## Finding the strain along [110] under uniaxial stress that gives RuGe (P2_13) the wanted volume per atom

Using PET-MAD-S 1.6 in UPET, we look for the strain along [110] under uniaxial stress at which RuGe (P2_13) has a volume per atom of 14.29 Å³, give or take 0.01 Å³. The settings we can compute are limited to -3, -2, -1 and 0 %.

To begin with, we calculate at 0 % and get 14.44 Å³. With the value too high at this point, the physics helps: stretching a crystal usually gives it more volume. Following that, the next setting is -2 %, which gave 14.34 Å³.

From a straight line through the two latest points, the target should lie near -3.0 %. At -3 %, the nearest available setting, we get 14.29 Å³. That is inside the tolerance for a target of 14.29 Å³, so we stop after three runs.